At which share of Se replaced by S does the band gap of HfSe2 (single layer) reach 0.578 eV, within 0.040 eV? We answer this with revPBE calculations in Quantum ESPRESSO. Before these calculations, we relax all crystal structures with PBEsol. We can run calculations only at 0, 16.7, 66.7, 83.3 and 100 %.

Starting at 83.3 %, the calculation gives 1.171 eV. To find the direction after a result above the target, we run at 66.7 % and obtain 1.034 eV. A straight line through the two latest results meets the target near 11 %, so the next run uses 16.7 % and returns 0.691 eV. From a linear estimate on the last two points, the target lies at about 0 %. The run at the nearest setting, 0 %, gives 0.589 eV. That is within the tolerance, which ends the search after four runs.

The table below gives each run in turn, in the order in which it was made.

| share replaced (%) | band gap (eV) |
|---|---|
| 83.3 | 1.171 |
| 66.7 | 1.034 |
| 16.7 | 0.691 |
| 0 | 0.589 |